**Choosing the pressure to tune the density of CaSi (Cmcm)**

Question: which pressure gives CaSi (Cmcm) a density of 2.695 g/cm³, to within 0.010 g/cm³? Runs with ABINIT 10.8.3 at the PBEsol level settle it. The possible settings are 0, 2, 4, 6 and 8 GPa, and no others.

Starting at 0 GPa, we obtain 2.462 g/cm³. With the value too low and given that pressure raises the density, the search continues at 2 GPa: 2.545 g/cm³.

A linear estimate from the last two runs puts the target at about 5.6 GPa, so we run the closest setting, 6 GPa, and get 2.689 g/cm³. The target, 2.695 g/cm³, is met within tolerance, and the search ends.